The question addressed is which of 10 crystals that contain titanium has a formation energy of −2.47 eV/atom, within 0.09 eV/atom. The formation energy is calculated one candidate at a time with MACE-MPA-0 in MACE. Values of mean nearest-neighbour distance from earlier calculations are given below for each candidate.

\begin{tabular}{lrr}
\hline
candidate & structure & mean nearest-neighbour distance (Å) \\
\hline
ZrTiV2N4 & P2/m & 2.096 \\
TiGeO4 & P6\_3mc & 1.758 \\
Ti3Ta3Al2C4 & P-3m1 & 2.258 \\
Ti7CoCu8 & Pmm2 & 2.555 \\
Ti2Nb2CN & Pm & 2.126 \\
Ti2CoNiSi2 & P2\_1/m & 2.398 \\
HfTi3N4 & Pmmm & 2.133 \\
NaLiTi4O8 & F-43m & 2.028 \\
TiTaMo2 & P4mm & 2.751 \\
TiAl8Au3 & C222 & 2.715 \\
\hline
\end{tabular}

For crystals that contain titanium, it is known from earlier results that a larger mean nearest-neighbour distance mostly goes with a higher formation energy. Candidates are chosen with this in mind. A first calculation was made for Ti2CoNiSi2, giving −0.85 eV/atom. Since the result was too high, TiGeO4 was chosen next for its smaller mean nearest-neighbour distance of 1.758 Å. A value of −2.46 eV/atom was obtained. Since this crystal meets the target, it is taken as the result of the search, which required two runs.